Calculations with PBE in VASP were run to find the strain along [001] under uniaxial stress that brings the volume per atom of In4AsN3 (P-43m) to 18.979 Å³, within 0.007 Å³. Calculations can only be run at -1.5, -0.75, 0, +0.75 and +1.5 %.

Starting at +0.75 %, the calculation yields 19.008 Å³. Because stretching a crystal usually gives it more volume, a value that is too high calls for a move toward -0.75 %. The run there gives 18.943 Å³. A straight line through the last two runs reaches the target at about +0.08 %. The nearest available setting is 0 %, which gives 18.975 Å³. Since the result falls within the tolerance of the target, the search ends.